Tuning the mean nearest-neighbour distance of LaYAl2O6 (I-42m) by biaxial strain in the (001) plane

Find the biaxial strain in the (001) plane at which LaYAl2O6 (I-42m) has a mean nearest-neighbour distance of 2.0091 Å, within 0.0010 Å. The runs use MACE-MPA-0 in MACE 0.3.16. The available settings are limited to -3.6, -2.4, -1.2 and 0 %.

The first run, at -2.4 %, gives 2.0007 Å. So far the result is too low, and stretching a crystal usually moves its atoms apart. This points to 0 %, which gives 2.0156 Å.

The last two runs, joined by a straight line, meet the target at about -1.0 %. At -1.2 %, the nearest setting, the result is 2.0098 Å. This lies within the tolerance, so the search ends after three runs.